Search for the strain along [100] under uniaxial stress at which BaSrHf2O6 (Cmmm) reaches a given uniaxial stress

The search looks for the strain along [100] under uniaxial stress that brings the uniaxial stress of BaSrHf2O6 (Cmmm) to 4.216 GPa within 0.400 GPa, using PBEsol calculations in Quantum ESPRESSO 7.5. The available settings are -1.5, -0.75, +0.75 and +1.5 %. Runs at other settings are not possible.

A first run at -0.75 % yields -2.135 GPa.

With the value too low, the search moves toward +1.5 % because more stretching needs more tensile stress. That run gives 3.957 GPa.

The result lies within the tolerance of the target, and the search stops after two runs.